# Crystals that contain aluminium: picking a crystal by its minimum optical phonon frequency

The task is to find, among 8 crystals that contain aluminium, one with a minimum optical phonon frequency of 39.62 cm⁻¹, to within 3.00 cm⁻¹. Each candidate needs its own PBEsol calculation in VASP.

Previous calculations supply the volume per atom of all candidates, listed below.

| candidate | volume per atom (Å³) |
|---|---|
| LiAlGeO4 (I-4) | 12.2 |
| NbAl2SbO8 (Cm) | 11.8 |
| Mg4AlSb (R-3m) | 25.0 |
| LaAl3Ag2 (P6/mmm) | 19.4 |
| YSc2AlN4 (Cmmm) | 11.3 |
| AlSbAs2 (P3m1) | 26.1 |
| Al2In2Sb3P (Pmm2) | 29.3 |
| Al2BiSb (R3m) | 30.6 |

The choice follows a trend from earlier results for crystals that contain aluminium. Where the volume per atom is larger, the minimum optical phonon frequency is mostly lower.

The first candidate is LaAl3Ag2, and its minimum optical phonon frequency comes out as 94.83 cm⁻¹. That is too high, so the next candidate has a larger volume per atom: AlSbAs2, with 26.1 Å³. It gives 81.96 cm⁻¹. To bring the value down, you take Al2BiSb, with a larger volume per atom (30.6 Å³), and obtain 38.71 cm⁻¹. The value is close enough to 39.62 cm⁻¹, so this crystal is the answer.